We seek, among 11 crystals that contain titanium, a crystal with a formation energy of −0.827 eV/atom to within 0.090 eV/atom. Each candidate is calculated in turn with PBEsol, using VASP 6.6.1. As a starting point, the following table lists the mean nearest-neighbour distance for each candidate, as known from earlier calculations.

```
candidate    structure  mean nearest-neighbour distance (Å)
TiTaPtRu          Pmmm                                 2.72
La2TiCuSe6       Fm-3m                                 2.61
ScTi2N3           Immm                                 2.12
HfTi3Ni4Si4      P-43m                                 2.40
HfTi7Si8            Pm                                 2.48
Cs2TiCl6         Fm-3m                                 2.62
YbTiWO6           P4mm                                 1.94
Hf2TiMoN4       I4/mmm                                 2.16
HfTiO4        I4_1/amd                                 1.85
TiMo3             Cmmm                                 2.69
Ti2TlSbO6         Amm2                                 1.97
```

Among crystals that contain titanium, a larger mean nearest-neighbour distance has mostly gone together with a higher formation energy in earlier results. The search makes use of this tendency.

A first calculation, for ScTi2N3, gives −1.992 eV/atom. Being too low, this points towards a larger mean nearest-neighbour distance. The candidate HfTi7Si8, with a mean nearest-neighbour distance of 2.48 Å, gives −0.849 eV/atom. The value lies within the tolerance, so this is the crystal the search was meant to find.